At which biaxial strain in the (111) plane does the volume per atom of Si4Ge3C (P-43m) reach 18.71 Å³, within 0.04 Å³? We answer this with PET-OMat-S calculations in UPET. Only the settings 0, +1, +2 and +3 % are available for runs.

A first run at 0 % gives 18.44 Å³. So far the result is too low. We know that stretching a crystal usually gives it more volume, so we move to +1 % and get 18.70 Å³. The result is within the tolerance, so no more runs are needed. The search took two runs.